Calculations with r2SCAN in the unnamed plane-wave code are used to determine the biaxial strain in the (10-10) plane at which Sc (hcp) reaches a volume per atom of 25.143 Å³, allowing a deviation of 0.040 Å³. Calculations are available only at 0, +0.75, +1.5 and +2.25 %, so the answer can be given only in terms of these settings.

The first setting tried is 0 %, which gives 24.912 Å³.

The present value is too low. Given that stretching a crystal usually gives it more volume, the appropriate step is towards +0.75 %, and the run at that setting returned 25.151 Å³.

With this value inside the tolerance, the search is complete, having taken two runs in total.

Interpolation between the calculated points places the setting for exactly 25.143 Å³ at about +0.725 %.